Adjusting share of In replaced by Ga to reach a target maximum zone-centre vibration frequency in KIn3 (Fm-3m)

Calculations at the PBEsol level in Quantum ESPRESSO are used here to find at which share of In replaced by Ga the maximum zone-centre vibration frequency of KIn3 (Fm-3m) equals 170.25 cm⁻¹, within 2.00 cm⁻¹. For now, the runs are limited to the settings 0, 33.3, 66.7 and 100 %.

A first run at 0 % comes out at 160.19 cm⁻¹.

Too low at the extreme setting means the remaining settings are all on one side. The next run uses 33.3 % and returns 169.53 cm⁻¹. This lies within the tolerance, so the search ends here.